### Finding a crystal with a chosen band gap among crystals that contain chlorine

We search 14 crystals that contain chlorine for a band gap of 4.50 eV, within 0.20 eV, calculating one candidate at a time with PBEsol in Quantum ESPRESSO. Earlier calculations already give the formation energy of each candidate, so we list them here.

```json
[
  {"candidate": "K4Cl3F", "structure": "Pm-3m", "formation energy (eV/atom)": -2.1163},
  {"candidate": "Cs2Pb2BrCl5", "structure": "Cmmm", "formation energy (eV/atom)": -1.5348},
  {"candidate": "CaVCl5", "structure": "C2/c", "formation energy (eV/atom)": -1.7150},
  {"candidate": "CsRbICl", "structure": "P4mm", "formation energy (eV/atom)": -1.8148},
  {"candidate": "Na2GaH4ClO4", "structure": "P4/nmm", "formation energy (eV/atom)": -1.5032},
  {"candidate": "Li4BrCl3", "structure": "C2/m", "formation energy (eV/atom)": -1.8336},
  {"candidate": "Cs3ZnCl5", "structure": "I4/mcm", "formation energy (eV/atom)": -1.8233},
  {"candidate": "Cs4Cl3F", "structure": "Pm-3m", "formation energy (eV/atom)": -2.1338},
  {"candidate": "Na2BrClO6", "structure": "Cm", "formation energy (eV/atom)": -0.6674},
  {"candidate": "CsAgClF", "structure": "P4/mmm", "formation energy (eV/atom)": -1.2795},
  {"candidate": "In2BrCl", "structure": "R-3m", "formation energy (eV/atom)": -0.7225},
  {"candidate": "Rb4HCl3", "structure": "I4/mmm", "formation energy (eV/atom)": -1.5328},
  {"candidate": "Ba10Br4N5Cl", "structure": "R-3m", "formation energy (eV/atom)": -1.3596},
  {"candidate": "CdCl2", "structure": "Pnnm", "formation energy (eV/atom)": -1.1084}
]
```

Among crystals that contain chlorine, a higher formation energy mostly goes with a smaller band gap, judging by earlier results. That guides our choice here. First up is Na2GaH4ClO4. It comes out at 4.12 eV. That lands too low. We choose Cs2Pb2BrCl5, which has a lower formation energy of -1.5348 eV/atom, and get 1.89 eV. For Cs2Pb2BrCl5, the value drifts away from the target, which tells us formation energy is not the only thing that counts. We carry on with the search. Since we're below the target, we try K4Cl3F, with its lower formation energy of -2.1163 eV/atom. It gives 4.91 eV. The result is above the target, so we go for a higher formation energy. With Li4BrCl3, at -1.8336 eV/atom, we get 5.46 eV. With Li4BrCl3, we move further from the target instead of closer. So formation energy doesn't decide everything, and we go on. Since we're above the target, we try CsRbICl, with its higher formation energy of -1.8148 eV/atom. It gives 4.12 eV. The result is below the target, so we go for a lower formation energy. With Cs3ZnCl5, at -1.8233 eV/atom, we get 4.38 eV. This crystal meets 4.50 eV, and we need to look no further.